This section looks for a crystal among 14 crystals of space group R-3 whose band gap is 6.78 eV, within 0.20 eV. Candidates are calculated one after another with PBE0@PBE in GPAW 26.7.0. These calculations start from structures that had already been relaxed with PBEsol.

For each candidate, the table gives the mean atomic mass, which is known beforehand.

| candidate | mean atomic mass (u) |
|---|---|
| Li8ZrO6 | 16.18 |
| Li8HfO6 | 22.00 |
| LiNbF6 | 26.73 |
| SnSiO3 | 38.96 |
| Al2O3 | 20.39 |
| NaBiF6 | 43.24 |
| KBrF6 | 29.12 |
| LiTaO3 | 47.18 |
| Hf2ZnHgO6 | 71.89 |
| LiNbO3 | 29.57 |
| LiBiO3 | 52.78 |
| CdPtF6 | 52.68 |
| WTeO6 | 50.93 |
| MgSiO3 | 20.08 |

For crystals of space group R-3, earlier results suggest that the band gap is mostly smaller where the mean atomic mass is higher. Candidates are chosen with this in mind. First in line is LiBiO3, with a band gap of 3.31 eV. Since the value is below the target, a candidate with a lower mean atomic mass is chosen: Li8HfO6, at 22.00 u. Its result is 8.05 eV. Drawing a straight line through the last two points, the target lies near a mean atomic mass of 30.25 u. The closest candidate left is LiNbO3, at 29.57 u, with a result of 6.64 eV. This crystal is the one that was looked for, found after three runs.